# Finding a target elastic constant C12 among crystals that contain tellurium

I looked for a crystal with an elastic constant C12 of 69 GPa, within 2 GPa, among 11 crystals that contain tellurium, working through them one at a time with PET-OMat-S in UPET. The table below lists the volume per atom of each candidate, taken from earlier calculations.

```
candidate             volume per atom (Å³)
Zn3Cd3TeSe3S2 (P31m)                26.384
Zn4HgTe5 (I-4)                      30.858
ZrTe (NiAs type)                    24.052
CdCu2PbTe4 (I-42m)                  31.881
LiInTe2 (P-4m2)                     33.889
In2TeS (R-3m)                       26.950
Pb8Te3Se4S (P3m1)                   39.349
NaAsTeSe (P3m1)                     34.682
Mg2ZnTeSe2 (P-3m1)                  22.264
Ba2ZrTe4 (I4/mmm)                   39.500
Ga2TeN (R-3m)                       17.757
```

Since earlier results for crystals that contain tellurium show that a larger volume per atom mostly comes with a lower elastic constant C12, I let this guide the choice.

My first choice was NaAsTeSe, and its elastic constant C12 turned out to be 38 GPa. Being too low, the result pointed to a crystal with a smaller volume per atom. That was Mg2ZnTeSe2, at 22.264 Å³, with a result of 69 GPa. That makes this crystal the one being looked for, and the search stops here.